# Finding the shear strain between [1-100] and [11-20] that gives Al5InN6 (P3m1) a target minimum direct gap

The goal is the shear strain between [1-100] and [11-20] that brings the minimum direct gap of Al5InN6 (P3m1) to 1.325 eV, within 0.008 eV. We calculate with PBEsol in VASP 6.6.1. The data set contains runs at 0, +1.8, +3.6 and +5.4 % only.

At 0 %, the first calculation yields 1.433 eV. A value that is too high at the outermost setting leaves only one direction open. The search therefore tries +3.6 % next and obtains 1.324 eV. With this result inside the tolerance, the search is complete. Interpolating the results, we estimate that exactly 1.325 eV occurs at about +3.57 %.